The question is which of 13 crystals that contain lithium has a density of 0.89 g/cm³, within 0.20 g/cm³. Candidates were calculated one after another with LDA using VASP. The following table gives the known mean atomic mass of every candidate.

\begin{tabular}{lrr}
\hline
candidate & structure & mean atomic mass (u) \\
\hline
CsLiMoO4 & F-43m & 42.8 \\
Li2O & antifluorite & 10.0 \\
LiTlS2 & P-4m2 & 68.9 \\
Li3TaO4 & I4/mmm & 33.2 \\
NaLiICl & P4/mmm & 48.1 \\
K3Li & Cu3Au type & 31.1 \\
LiAg & CsCl type & 57.4 \\
LiCl & wurtzite & 21.2 \\
LiMg & P-3m1 & 15.6 \\
Li2Se & antifluorite & 31.0 \\
Li5Mg & P-62m & 9.8 \\
Li2Pt & P6/mmm & 69.7 \\
LiTeO3 & cubic perovskite & 36.5 \\
\hline
\end{tabular}

Earlier results for crystals that contain lithium show that those with a higher mean atomic mass mostly have a higher density. This relation was used to guide the choice of candidates.

First, CsLiMoO4 was calculated, yielding a density of 3.55 g/cm³. A crystal with a lower mean atomic mass was needed after this high value, and LiMg, at 15.6 u, was calculated, giving 1.29 g/cm³. According to a linear estimate, a mean atomic mass of about 10.8 u is required. The nearest candidate left is Li2O, at 10.0 u, which gave 2.20 g/cm³. The calculation for Li2O contradicted the rule of thumb by moving away from the target. Other factors besides the mean atomic mass are therefore involved, and the search was continued. A crystal with a lower mean atomic mass was needed after this high value, and Li5Mg, at 9.8 u, was calculated, giving 0.87 g/cm³. The search was accordingly concluded, this crystal being the one that was looked for.